Which of 15 crystals of three elements reaches a minimum direct gap of 3.509 eV? A deviation of up to 0.200 eV is accepted. The candidates are calculated one after the other, using HSE06@PBE in GPAW. The geometries come from a prior relaxation with PBEsol. For each candidate, the mean atomic mass is already known. It is given below.

| candidate | structure | mean atomic mass (u) |
|---|---|---|
| Al3Si6N11 | P4bm | 20 |
| NaBiS2 | R-3m | 74 |
| Al2SbP | R3m | 52 |
| K3IBr2 | I4/mmm | 67 |
| CaZn5O6 | R3 | 39 |
| AlGaO3 | R3c | 29 |
| Na5Br2Cl3 | Immm | 38 |
| CaLiH3 | cubic perovskite | 10 |
| NaTlI2 | P4/mmm | 120 |
| BaMoSe4 | I4_1/a | 92 |
| HfSnO4 | I4_1/a | 60 |
| Pb2TeS | P3m1 | 144 |
| NaAgCl2 | P-3m1 | 50 |
| Al3GaO6 | Pm | 25 |
| MgIn2O4 | spinel | 45 |

For crystals of three elements, earlier results link the mean atomic mass to the minimum direct gap. A higher mean atomic mass mostly means a smaller minimum direct gap. Candidates are chosen accordingly.

Run 1: NaTlI2. Result: 3.089 eV. Too low. The next pick is BaMoSe4, whose mean atomic mass is lower, at 92 u. It gives 1.289 eV. With BaMoSe4, the value moved the wrong way. So the mean atomic mass alone does not decide the outcome. Since the value is too low, MgIn2O4 follows. Its mean atomic mass of 45 u is lower. The calculation gives 3.455 eV. Its value meets the target of 3.509 eV within the tolerance. The search stops with this crystal.